**Selecting crystals that contain germanium by mean nearest-neighbour distance**

Target: a mean nearest-neighbour distance of 1.88 Å (within 0.03 Å) among 11 crystals that contain germanium. Candidates are calculated one at a time with r2SCAN using VASP.

The mean atomic mass is already known for each candidate:

```
candidate   structure  mean atomic mass (u)
ZrHfGe2O8        P422                    45
Os2Ge3          P-4c2                   120
PtRuSiGe           Pm                    99
V2Ge2SnC        I-4m2                    63
Ni8SiGe3         Pmm2                    60
Ru2Si3Ge        Pn-3m                    60
Ni3IrSiGe3         Pm                    77
Cd2GeSnAs4       Aem2                    89
SiGeO4             Pc                    27
HfGeSnC          P3m1                    95
AgAu2Ge          Amm2                   144
```

Within crystals that contain germanium, earlier data link a higher mean atomic mass with a larger mean nearest-neighbour distance in most cases. This guides the choice, and the rule is not applied beyond crystals that contain germanium. Starting with HfGeSnC, the calculated mean nearest-neighbour distance is 2.26 Å. Too high: the search moves to a lower mean atomic mass, choosing Ni8SiGe3 (60 u). The result is 2.34 Å. With Ni8SiGe3, the result moved the wrong way despite its mean atomic mass. Other factors play a part, and the search goes on. The next candidate, SiGeO4, has a lower mean atomic mass of 27 u and gives 1.66 Å. By linear estimate from the last two results, the target lies near a mean atomic mass of 38 u. The closest remaining candidate, ZrHfGe2O8 at 45 u, gives 1.86 Å. With this result the crystal meets the target of 1.88 Å, after four runs in all.